### Search among crystals that contain antimony for a crystal with a set mean nearest-neighbour distance

The question addressed is which of 11 crystals that contain antimony has a mean nearest-neighbour distance of 2.747 Å, within 0.030 Å. The mean nearest-neighbour distance is calculated one candidate at a time with r2SCAN+D4 in VASP.

For all candidates, the mean atomic mass is known in advance. The values are given in the following table.

```json
[
  {"candidate": "BiSbTe3", "structure": "R3m", "mean atomic mass (u)": 142.7},
  {"candidate": "Ga4SbP3", "structure": "P-43m", "mean atomic mass (u)": 61.7},
  {"candidate": "GaSb3Te2Se4", "structure": "Cm", "mean atomic mass (u)": 100.6},
  {"candidate": "Al2SbAs", "structure": "P3m1", "mean atomic mass (u)": 62.7},
  {"candidate": "GaAlSb2", "structure": "P3m1", "mean atomic mass (u)": 85.1},
  {"candidate": "Sb2S3", "structure": "R-3m", "mean atomic mass (u)": 67.9},
  {"candidate": "Ga2SbN", "structure": "P-4m2", "mean atomic mass (u)": 68.8},
  {"candidate": "Ga2SbP", "structure": "P-4m2", "mean atomic mass (u)": 73.0},
  {"candidate": "Sb2TeSe2", "structure": "R3m", "mean atomic mass (u)": 105.8},
  {"candidate": "CsCdSb", "structure": "P4/nmm", "mean atomic mass (u)": 122.4},
  {"candidate": "BiSbS3", "structure": "R3m", "mean atomic mass (u)": 85.4}
]
```

Among crystals that contain antimony, a higher mean atomic mass has mostly been found together with a larger mean nearest-neighbour distance in earlier results. The choice of the next candidate is guided by this.

1. A first calculation was made for Ga2SbP, giving 2.477 Å.
2. The value is too low. The search moves to a higher mean atomic mass. For GaSb3Te2Se4, with 100.6 u, the result is 2.728 Å.

This is the crystal that was looked for, and no further candidates are examined. In total, two runs were required.